The question here is at which strain along [010] under uniaxial stress the volume per atom of Ga5SbAs4 (Cm) reaches 24.241 Å³, within 0.030 Å³. Calculations with PBEsol in GPAW are used to answer it. Calculations are available only at the following settings: 0, +1.5, +3 and +4.5 %.

A first calculation at +4.5 % yields 24.599 Å³. The value so far is too high. Since stretching a crystal usually gives it more volume, the next setting to try is +1.5 %, which gives 24.252 Å³. With that, the target is met within the tolerance, and the search ends.